The aim is to identify which of 12 crystals that contain phosphorus has a formation energy of −2.174 eV/atom, to within 0.080 eV/atom. The formation energy is calculated with SevenNet-0+D3(BJ) in SevenNet 0.13.0, one candidate at a time.

Previous calculations have established the volume per atom of each candidate. The table below presents these values.

```
candidate    structure  volume per atom (Å³)
CdPO3               R3                  16.8
TaNbP2            Imm2                  15.6
Al3GaB2P6           Pm                  17.0
Ga5As3P2           R3m                  21.7
Al2Ga2InP5        Imm2                  21.1
Ga3As2P          I-4m2                  21.9
SrZnPF          P4/nmm                  17.7
Ga3AsP2O12          C2                  13.3
BaMgAg2P2O8      P-3m1                  12.7
AlIn6As6P           Cm                  27.0
Li6PBrO5         F-43m                  10.8
NbPO5           P4/nmm                  12.4
```

In selecting candidates, use is made of the observation, based on earlier results for crystals that contain phosphorus, that a larger volume per atom is mostly associated with a higher formation energy.

The calculation for SrZnPF, taken first, gives −1.925 eV/atom. To lower the result, a candidate with a smaller volume per atom is selected, namely CdPO3 (16.8 Å³). It yields −1.491 eV/atom. Against the expected tendency, CdPO3 takes the value further from the target. Evidently, the volume per atom does not determine the outcome on its own. To lower the result, a candidate with a smaller volume per atom is selected, namely Ga3AsP2O12 (13.3 Å³). It yields −1.967 eV/atom. The straight line defined by the last two results reaches the target at a volume per atom of approximately 11.8 Å³. The next calculation is therefore made for NbPO5, whose volume per atom of 12.4 Å³ is closest, and gives −2.468 eV/atom. The result is below the target, which points to a crystal with a larger volume per atom. For BaMgAg2P2O8, with a volume per atom of 12.7 Å³, the value obtained is −2.202 eV/atom. As this value is within the tolerance of the target, the search is concluded, and this crystal is the one sought.